Finding the shear strain between [0001] and [1-100] that gives Li2SnN2 (P-3m1) a target mean nearest-neighbour distance

At which shear strain between [0001] and [1-100] does the mean nearest-neighbour distance of Li2SnN2 (P-3m1) reach 2.094 Å, within 0.001 Å? We answer this with PBEsol calculations in VASP. We can only run the calculation at the following settings: 0, +1.12, +2.25 and +3.38 %.

We begin with +2.25 %, which gives 2.084 Å. The result falls short of the target. To see which way to go, we make a second run at +1.12 %, giving 2.089 Å. A linear estimate from the last two runs puts the target near 0.0 %. We run at 0 %, the closest available setting, and get 2.094 Å. This matches the target of 2.094 Å within the tolerance, so the search stops after three runs.